We search 12 crystals that contain sulfur for a density of 4.6 g/cm³. The tolerance is 0.2 g/cm³. Candidates are calculated one after the other with LDA in GPAW 26.7.0.

The known mean atomic masses of the candidates are as follows.

| candidate | structure | mean atomic mass (u) |
|---|---|---|
| Li2CuAgS2 | P-6m2 | 41.6 |
| Hf3Se2S4 | C2/m | 91.3 |
| NaMoS3 | cubic perovskite | 43.0 |
| Sn2Se3S | P3m1 | 84.4 |
| Hg4TeS3 | P-43m | 128.3 |
| Ga2S3 | Cc | 47.1 |
| Cd8SeS7 | P3m1 | 75.2 |
| HfPtS4 | P2/m | 83.6 |
| NbS | NiAs type | 62.5 |
| WS2 | Pa-3 | 82.7 |
| NaYS2 | R-3m | 44.0 |
| Sc2Zn2S5 | P-3m1 | 42.3 |

The choice follows a trend from earlier results for crystals that contain sulfur: where the mean atomic mass is higher, the density is mostly higher.

First, Cd8SeS7: the density is 5.2 g/cm³.

This is too high, so a crystal with a lower mean atomic mass is next: NbS, with 62.5 u. It gives 7.0 g/cm³.

NbS breaks the rule of thumb. Its result lies further from the target. Other factors besides mean atomic mass matter. The search continues. Since the value is too high, we try Li2CuAgS2. Its mean atomic mass of 41.6 u is lower. The result is 4.6 g/cm³.

The tolerance is met. The search is complete after three runs.